## Screening of crystals of space group P3m1 for a specified minimum optical phonon frequency

The aim was to find, among 11 crystals of space group P3m1, a crystal whose minimum optical phonon frequency equals 49.4 cm⁻¹ to within 2.0 cm⁻¹. Each candidate was calculated in turn using PBE in VASP 6.6.1.

The volume per atom of each candidate, as obtained in earlier calculations, appears in the table below.

<table>
<tr><th>candidate</th><th>volume per atom (Å³)</th></tr>
<tr><td>Si2Ge3Sn3</td><td>27.3</td></tr>
<tr><td>Mg4Te2SeS</td><td>29.4</td></tr>
<tr><td>HgPbSe2</td><td>35.5</td></tr>
<tr><td>Pb2SbI</td><td>42.2</td></tr>
<tr><td>AlIn2P3</td><td>24.4</td></tr>
<tr><td>Al2GaAs3</td><td>23.6</td></tr>
<tr><td>MgHgS2</td><td>25.0</td></tr>
<tr><td>K2Ge2SbP</td><td>29.5</td></tr>
<tr><td>ZnHgSeS</td><td>25.2</td></tr>
<tr><td>SiSnP2</td><td>28.2</td></tr>
<tr><td>Sc2AlInN4</td><td>13.9</td></tr>
</table>

The selection relied on a trend seen in earlier results for crystals of space group P3m1, in which a larger volume per atom usually accompanies a lower minimum optical phonon frequency.

1. The search started with Al2GaAs3, yielding 60.5 cm⁻¹.
2. With the result above the target, the search moved to Si2Ge3Sn3, whose volume per atom is larger at 27.3 Å³, and obtained 33.2 cm⁻¹.
3. Joining the last two results by a straight line gives a volume per atom of approximately 25.1 Å³ for the target. The candidate nearest to this, ZnHgSeS (25.2 Å³), returned 31.2 cm⁻¹.
4. The result for ZnHgSeS moved away from the target, contrary to the rule of thumb, which indicates that the volume per atom is not the only factor. The search was nevertheless continued. With the result below the target, the search moved to AlIn2P3, whose volume per atom is smaller at 24.4 Å³, and obtained 50.4 cm⁻¹.

As the value lies within the tolerance, this is the crystal sought, found after four runs.